At which biaxial strain in the (001) plane does the mean nearest-neighbour distance of WB (I4_1/amd) come to 2.116 Å, within 0.003 Å? Calculations with r2SCAN in VASP answer this. At present, the runs are limited to -1.6, -0.8, 0, +0.8 and +1.6 %.

The search opens with a run at 0 %, which gives 2.103 Å.

So far the result is too low, and stretching a crystal usually moves its atoms apart. This points to +1.6 % as the next setting. It gives 2.128 Å.

The last two runs, joined by a straight line, point to about +0.83 %. The nearest setting available is +0.8 %, and it gives 2.116 Å.

That result is close enough to 2.116 Å, and the search stops after three runs.

All runs from the description above are collected here in the order of execution.

```
strain (%)	mean nearest-neighbour distance (Å)
0	2.103
1.6	2.128
0.8	2.116
```